Screening crystals that contain boron for a target volume per atom

Among 11 crystals that contain boron, a crystal is sought whose volume per atom equals 8.3 Å³ to within 0.5 Å³. Candidates are calculated one after the other with PBEsol in VASP. The following table gives the mean atomic mass of every candidate, which is known in advance.

| candidate | structure | mean atomic mass (u) |
|---|---|---|
| Zr4BN3 | Pm-3m | 52 |
| Zr4Hf2B5C | P3m1 | 66 |
| Al3GaB2Sb6 | P31m | 75 |
| Mg2InB6 | P6/mmm | 25 |
| ScBAs2 | Amm2 | 51 |
| MnCo2Ni4PtB8 | Cm | 43 |
| Ta2NbTl3B2O12 | Amm2 | 64 |
| InBAs2 | R3m | 69 |
| Fe2MoB4 | Immm | 36 |
| MgGaB2C2 | Pmm2 | 23 |
| In4B4As3PN4 | P3m1 | 51 |

The choice is guided by earlier results for crystals that contain boron, in which those with a higher mean atomic mass mostly also have a larger volume per atom.

For Zr4BN3, the first candidate, the calculated volume per atom is 12.3 Å³. As the value exceeds the target, the next candidate is chosen with a lower mean atomic mass. This is Fe2MoB4 (36 u), which yields 8.1 Å³. This identifies the crystal sought, after two runs.